**Selecting from films that contain oxygen for a required electron affinity**

Among 17 films that contain oxygen, we search for one whose electron affinity is 5.1 eV within 0.2 eV. The candidates are calculated one by one with PBE, using SIESTA 5.4.2. All structures used here were first relaxed with PBEsol.

For each candidate, the band gap from earlier calculations is listed here.

| candidate | crystal structure | film | band gap (eV) |
|---|---|---|---|
| Mg2ZnSnO4(110) | I4mm | 8.7 Å | 2.011 |
| ZnBe3O4(110) | Amm2 | 6.4 Å | 2.731 |
| Sr2HfTiO6(100) | I4/m | 5.6 Å | 3.594 |
| Sc2O3(100) | C2/m | 16.9 Å | 3.784 |
| WSiO4(110) | I4_1md | 4.3 Å | 0.656 |
| Au2O3(010) | Fdd2 | 12.8 Å | 0.210 |
| MgZn4O5(100) | I-4 | 10.8 Å | 1.247 |
| CdSnO3(11-20) | R-3 | 5.5 Å | 1.408 |
| LiNbO3(11-20) | R3c | 5.1 Å | 3.506 |
| Mg2ZnO3(10-10) | P-3m1 | 5.2 Å | 1.418 |
| La3YO6(11-20) | P3m1 | 5.8 Å | 3.030 |
| Y2O3(100) | C2/m | 4.5 Å | 3.482 |
| MgAlInO4(11-20) | R3m | 6.6 Å | 1.942 |
| MgTa2O6(001) | P4_2/mnm | 9.2 Å | 2.614 |
| WPbO4(001) | I4_1/a | 6.0 Å | 2.632 |
| Zn3CdO4(010) | Cm | 5.0 Å | 1.500 |
| BaSrZn2S2O2(010) | Amm2 | 9.6 Å | 2.273 |

In films that contain oxygen, as earlier results show, the electron affinity mostly decreases as the band gap becomes larger. This served as our guide in the search.

The first candidate is Zn3CdO4(010), and its electron affinity comes out as 4.3 eV.

The result is below the target. We therefore pick WSiO4(110), whose band gap is smaller at 0.656 eV, and obtain 5.1 eV.

That matches the target of 5.1 eV, and the search stops after two runs.